**Search over strain along [11-20] under uniaxial stress for the wanted transverse strain of SiGe2 (P3m1)**

The question for SiGe2 (P3m1) is at which strain along [11-20] under uniaxial stress its transverse strain reaches -0.30 %, within 0.03 %. We are answering it with Tersoff calculations in LAMMPS 22 Jul 2025. The available settings are -1.5, -0.75, +0.75 and +1.5 %, and nothing in between can be run.

At +0.75 %, the starting point, the result is -0.15 %. Our current value is too high, and a crystal that is stretched in one direction usually shrinks across it. That tells us which side to search, so the next setting was +1.5 %, giving -0.30 %. We are now within the tolerance of the target, so no further runs are needed. In total the search took two runs.